This search varies the pressure for TiIr (CsCl type). The target is a lattice parameter a of 3.0679 Å, give or take 0.0020 Å. The calculations use PBEsol in VASP 6.6.1. We can run at 0, 4, 8 and 12 GPa. No other settings are possible.

The search begins with a run at 0 GPa, which gives 3.0838 Å. The current value is too high. The next setting follows from physics, because pressure usually shortens the lattice parameters. We choose 4 GPa. It yields 3.0671 Å. This is within the tolerance of the target, 3.0679 Å. The search ends here, after two runs. Between the runs, the interpolated setting for exactly 3.0679 Å is about 3.81 GPa.